At which share of Sc replaced by Mn does the maximum atomic spin moment of ScS (rock salt) reach 4.22 μB, to within 0.01 μB? Calculations with r2SCAN in VASP 6.6.1 answer this. Calculations are limited to 25, 50, 75 and 100 %.

A first run is made at 50 %. It gives 4.28 μB.
Too high. The direction is not yet known, so a second run is made at 100 %. It gives 4.50 μB.
Drawing a straight line through the last two results puts the target near 36 %. At 25 %, the nearest available, the value is 4.22 μB.
That is within the tolerance, so the search ends here.